Which of 10 crystals that contain tantalum has a transverse speed of sound of 2.15 km/s, within 0.08 km/s? The transverse speed of sound is calculated with SevenNet-l3i5+D3(BJ) in SevenNet, one candidate at a time. Earlier calculations provide the volume per atom for each candidate, as listed in the table.

| candidate | structure | volume per atom (Å³) |
|---|---|---|
| TaAlPb2O6 | P4/mmm | 12.4 |
| Ba3Ta2O8 | R-3m | 17.8 |
| TaNbBi2O8 | P2/c | 15.8 |
| Ca2TaAlO6 | P4/mmm | 11.7 |
| Li2TaNbO6 | R-3 | 10.8 |
| Sc2TaNbO8 | Cm | 13.9 |
| LaYTa2O8 | P2 | 13.1 |
| KTaO3 | cubic perovskite | 12.9 |
| TaNbN2 | Imm2 | 10.7 |
| Li2TaOF5 | P3_1 | 11.0 |

Among crystals that contain tantalum, earlier results link a larger volume per atom to a lower transverse speed of sound in most cases. This guides the search. For Ca2TaAlO6, the first candidate, the transverse speed of sound is 4.32 km/s. Too high. The next candidate should have a larger volume per atom. Ba3Ta2O8, at 17.8 Å³, gives 1.95 km/s. The result is too low. We turn to a smaller volume per atom and choose Sc2TaNbO8 (13.9 Å³). It yields 3.13 km/s. Since the result is too high, TaNbBi2O8 comes next. Its volume per atom of 15.8 Å³ is larger. The calculation gives 2.13 km/s. This is the crystal that was looked for. The search took four runs.